Which of 10 crystals of three elements has a minimum optical phonon frequency of 227 cm⁻¹, within 5 cm⁻¹? The minimum optical phonon frequency is calculated with PBEsol in CP2K, one candidate at a time. Values of bulk modulus for the candidates are known from earlier calculations and are given in the following table.

<table>
<tr><th>candidate</th><th>bulk modulus (GPa)</th></tr>
<tr><td>BaZrO3 (cubic perovskite)</td><td>161</td></tr>
<tr><td>AuPd2Sn (P4/mmm)</td><td>160</td></tr>
<tr><td>AuPdSn8 (C222)</td><td>58</td></tr>
<tr><td>AlGaS3 (R-3)</td><td>97</td></tr>
<tr><td>ZrPb2O6 (P-3m1)</td><td>134</td></tr>
<tr><td>La3YN (Pm-3m)</td><td>56</td></tr>
<tr><td>Al3InO6 (R-3)</td><td>163</td></tr>
<tr><td>PtMoSi (half-Heusler)</td><td>206</td></tr>
<tr><td>Al4As3P (P-43m)</td><td>72</td></tr>
<tr><td>AlIn3Bi4 (P-43m)</td><td>36</td></tr>
</table>

Earlier results for crystals of three elements show that those with a higher bulk modulus mostly have a higher minimum optical phonon frequency. This trend, which holds for crystals of three elements, was used to guide the choice.

The search begins with AlIn3Bi4, which gives 19 cm⁻¹.

This is too low, so a crystal with a higher bulk modulus is taken next: Al3InO6, with 163 GPa. It gives 162 cm⁻¹.

To raise the value, PtMoSi is calculated (bulk modulus 206 GPa, higher): 224 cm⁻¹.

This matches the target within the tolerance, and the search ends with this crystal.